## RuSi (P2_13): pressure required for a given volume per atom

Problem: at which pressure does the volume per atom of RuSi (P2_13) reach 12.61 Å³, within 0.02 Å³? Calculations with PBEsol in VASP answer this. The calculations are restricted to the settings 0, 1.5, 3, 4.5 and 6 GPa.

The first run, at 4.5 GPa, gives 12.67 Å³.

The current result is too high. It is known that pressure lowers the volume per atom. The search therefore moves to 6 GPa, which yields 12.60 Å³.

This meets the target 12.61 Å³ within the tolerance. The search ends, having taken two runs.